## Finding the strain along [11-20] under uniaxial stress that gives BN (P6_3/mmc) a chosen band gap

We want the strain along [11-20] under uniaxial stress at which BN (P6_3/mmc) has a band gap of 3.52 eV, give or take 0.01 eV, and find it with rev-vdW-DF2 in Quantum ESPRESSO 7.5. The runs are restricted to -2, -1, 0, +1 and +2 %. No other settings can be used.

A first calculation at 0 % yields 3.50 eV. Too low, then, and with one run there is no telling which direction helps. A run at +2 % follows and yields 3.43 eV. A straight line through the last two runs reaches the target at about -0.6 %. The nearest available setting is -1 %, which gives 3.52 eV. That is close enough to the target of 3.52 eV, and the search stops after three runs.